Tuning the uniaxial stress of Al3Ga3PN5 (P3m1) by strain along [1-100] under uniaxial stress

The strain along [1-100] under uniaxial stress that brings the uniaxial stress of Al3Ga3PN5 (P3m1) to 1.07 GPa ± 0.20 GPa is sought, using PBE in VASP 6.6.1. Only the following settings are available for runs: -1, -0.5, +0.5 and +1 %.

A first calculation at −1 % yields −2.46 GPa.

The current value is too low, and more stretching needs more tensile stress. The search therefore moves to +0.5 %. The result there is 1.15 GPa. The target is met within the tolerance, which ends the search.